### Adjusting biaxial strain in the (010) plane to reach a target volume per atom in Ti4CN3 (Pmmm)

The aim is to find the biaxial strain in the (010) plane that brings the volume per atom of Ti4CN3 (Pmmm) to 8.82 Å³, to within 0.02 Å³. Each run is a calculation with LDA in VASP. Calculations are available only at -3, -2, -1 and 0 %.

At 0 %, the first calculation gives 9.25 Å³. The value found up to this point is too high. Stretching a crystal usually gives it more volume, so the search moves to -2 %, where the result is 8.97 Å³. A linear estimate from the two latest runs gives about -3.1 %. Running at -3 %, the closest available setting, yields 8.83 Å³. The result is within the tolerance, and with that the search is complete after three runs.